A minimum direct gap of 1.68 eV, within 0.10 eV, is sought among 10 crystals of space group C2/m. For this purpose, the candidates are calculated individually with the unnamed plane-wave code at the r2SCAN+rVV10 level.

The table below summarizes the mean atomic mass of each candidate, which does not need to be calculated.

| candidate | mean atomic mass (u) |
|---|---|
| Nb4Ag2O11 | 44.9 |
| SrW2O6 | 61.3 |
| As2Se3 | 77.4 |
| Sc4InN5 | 36.5 |
| Pt2Sn3S10 | 71.1 |
| Al2O3 | 20.4 |
| ZrPtS4 | 69.1 |
| YNbO4 | 41.0 |
| Sc2O3 | 27.6 |
| HfSeS | 96.5 |

In earlier results for crystals of space group C2/m, the mean atomic mass and the minimum direct gap mostly change in opposite directions. This relation, limited to crystals of space group C2/m, served as a guide in the search.

For Al2O3, the first candidate, the minimum direct gap is calculated to be 5.86 eV.

A crystal with a higher mean atomic mass is required because the result lies above the target. As2Se3, with a mean atomic mass of 77.4 u, is calculated next and gives 0.82 eV.

A linear estimate from the two most recent results points to a mean atomic mass of about 67.7 u. The nearest remaining candidate is ZrPtS4, with 69.1 u, for which 1.00 eV is obtained.

Based on a straight line through the last two values, the target lies at a mean atomic mass of approximately 37.7 u. The closest candidate not yet calculated is Sc4InN5, at 36.5 u, and its result is 1.65 eV.

This is within the tolerance of the target, 1.68 eV, and this crystal is therefore identified as the one sought. The search ended after four runs.